**Finding a given mean nearest-neighbour distance among crystals that contain iron**

Goal: a mean nearest-neighbour distance of 2.47 Å, within 0.03 Å, among 11 crystals that contain iron. Method PBEsol, program GPAW, one crystal per run.

Mean atomic mass is available for every candidate:

```
candidate   structure  mean atomic mass (u)
FeTeO4F          C2/c                 38.06
LaFeGe3          I4mm                 82.53
ZrHfAl2Fe2      P-62m                 72.56
FeCl3       ReO3 type                 40.55
BaFe2Se4         I4/m                 80.70
FeCoB2           Amm2                 34.10
Fe2NiPt        I4/mmm                 91.37
Mn3Zn4Fe       P4/mmm                 60.27
ZnCrFeCo        F-43m                 58.04
FeCo8Se6S2     I4/mmm                 62.66
FeNiPd2        P4/mmm                 81.84
```

Among crystals that contain iron, those with a higher mean atomic mass have mostly had a larger mean nearest-neighbour distance in earlier results, so the search uses mean atomic mass as a guide.

Began with FeTeO4F, which gives 1.87 Å. This is too low, so the next candidate has a higher mean atomic mass: LaFeGe3, with 82.53 u. It gives 2.46 Å. That meets the target of 2.47 Å, so this crystal is the one looked for. Stopped after two runs.